The task was to find, among 12 crystals that contain potassium, one whose band gap was 1.213 eV within 0.080 eV. Candidates were calculated one at a time with PBE+D3(BJ) in GPAW.

Each candidate's formation energy, taken from earlier calculations, is given in the table.

```
candidate           formation energy (eV/atom)
K2Sn2O3 (R-3m)                          −1.517
KNbCl6 (F-43m)                          −1.594
KYTiTaO6 (P4mm)                         −2.924
KYScTaO6 (P4mm)                         −3.077
K2Na2Br2O (I4/mmm)                      −1.535
K2CdH2Br2 (P4/mmm)                      −0.884
K2Ga2SeS3 (P3m1)                        −0.773
KYTaBiO6 (P4mm)                         −2.406
KBi2 (cubic Laves)                      −0.301
K4Ga4Se7S (P3m1)                        −0.131
KNbCl6 (I-4m2)                          −1.593
K2CaH2Br2 (P4/mmm)                      −1.259
```

Earlier results for crystals that contain potassium showed that those with a higher formation energy mostly had a smaller band gap, and this guided the choice.

For the first candidate, K2Sn2O3, the band gap came out as 1.070 eV. The value fell short of the target, so we moved to a lower formation energy and took KNbCl6 (F-43m) (−1.594 eV/atom), which gave 2.038 eV. Too high: the next choice was K2Na2Br2O, whose formation energy was higher at −1.535 eV/atom. The result was 1.217 eV. With this result the crystal was identified, and the search was complete.